Picking a crystal from crystals that contain aluminium by its net spin moment per atom

Calculations with LAK in VASP 6.6.1, one candidate at a time, are used to find which of 12 crystals that contain aluminium has a net spin moment per atom of 0.278 μB, allowing 0.040 μB. The structures themselves were not optimized in this step but had already been relaxed with PBE.

The table below gathers the density of states near the Fermi level of each candidate, taken from earlier calculations.

```
candidate           DOS within 0.2 eV of the Fermi level (states/eV per atom)
Al2Co2Ag (I4/mmm)                                                         0.5
Al2RuBiO6 (R3)                                                            0.4
TiAl2Pt (Heusler)                                                         0.4
Y2AlFeO6 (Fm-3m)                                                          0.4
AlFeBi2O6 (P4/mmm)                                                        0.1
Sm2TiAlO6 (R-3)                                                           0.9
Mn2AlAs (P2_1)                                                            0.5
TiAlCoAg (P4mm)                                                           0.6
AlCo2Ni (P-6m2)                                                           0.8
TiAlNiCu (P4mm)                                                           0.6
TiAl2Co2 (I4/mmm)                                                         0.7
TiAlCoIr (P4mm)                                                           0.3
```

In earlier calculations on crystals that contain aluminium, a higher density of states near the Fermi level has mostly been accompanied by a larger net spin moment per atom, which gives the search a sensible direction.

The calculation begins with TiAlCoAg and returns 0.360 μB. Being too high, the result points towards a lower density of states near the Fermi level, so Al2Co2Ag is tried next. Its density of states near the Fermi level is 0.5 states/eV per atom, and it yields 0.595 μB. With Al2Co2Ag, the value went the wrong way, which shows that the density of states near the Fermi level is not the only thing that matters. Even so, the search carries on. Being too high, the result points towards a lower density of states near the Fermi level, so TiAlCoIr is tried next. Its density of states near the Fermi level is 0.3 states/eV per atom, and it yields 0.266 μB. With that, the target of 0.278 μB is met within the tolerance, and the search has found its crystal after three runs.